Among 10 crystals that contain vanadium, I'm looking for one whose Debye temperature comes to 476.0 K, within 10.0 K. Method: SevenNet-l3i5 in SevenNet, one candidate per run. Here is the volume per atom for each candidate, taken from earlier calculations.

\begin{tabular}{lr}
\hline
candidate & volume per atom (Å³) \\
\hline
Hf4VCN4 (R3m) & 11.335 \\
Hf2TiVO8 (P-1) & 11.583 \\
TiVPb2O6 (P4/mmm) & 12.352 \\
VRuSi (half-Heusler) & 15.327 \\
V2CoNiSiGe (I2\_12\_12\_1) & 13.870 \\
VW2N3 (R32) & 9.899 \\
VGaSi2O8 (I-4m2) & 9.793 \\
HfVNiPt5Si8 (Pm) & 15.082 \\
VCo3N (Pm-3m) & 10.204 \\
NbVMo (I4mm) & 15.689 \\
\hline
\end{tabular}

For crystals that contain vanadium, previous results show the Debye temperature is mostly lower where the volume per atom is larger. We use this to pick the next candidate.

The first run is for VCo3N: 440.8 K. That's too low, so next is a crystal with a smaller volume per atom: VGaSi2O8, at 9.793 Å³. It gives 642.6 K. The last two results, joined by a straight line, point to a volume per atom of about 10.132 Å³. Among the candidates left, VW2N3 is nearest, with 9.899 Å³, and gives 478.4 K. Done. VW2N3 comes out at 478.4 K, within range of 476.0 K. That took three runs.